In this example, the question is at which share of Br replaced by I the longitudinal speed of sound of LiBr (rock salt) reaches 3.837 km/s, within 0.040 km/s. To answer it, we run calculations with PBEsol in Quantum ESPRESSO. For this question, the allowed settings are 0, 25, 75 and 100 %. A run at any other setting is not possible.

Our first try is at 75 %, and it gives 3.268 km/s. The value is too low. To learn which way to move, we need a second point, so we run at 25 % and get 3.615 km/s. That moved toward the target but fell short. The next run is at 0 %, further along, and gives 3.862 km/s. This result is close enough to the target of 3.837 km/s, and the search stops here after three runs.